The aim is a density of 6.609 g/cm³ for Ta3VO10 (Pm), within 0.009 g/cm³, by changing the biaxial strain in the (001) plane. Each setting was calculated with r2SCAN, using VASP. One thing to be aware of is that the setting cannot be varied freely. Runs are possible at -0.8, 0, +0.8 and +1.6 % and at no other values.

The first run, at 0 %, gives 6.665 g/cm³. The current result is too high, and stretching a crystal usually lowers its density. Putting those two together, the next setting to try was +0.8 %. It gave 6.606 g/cm³. This is close enough to the target of 6.609 g/cm³, and the search ends after two runs.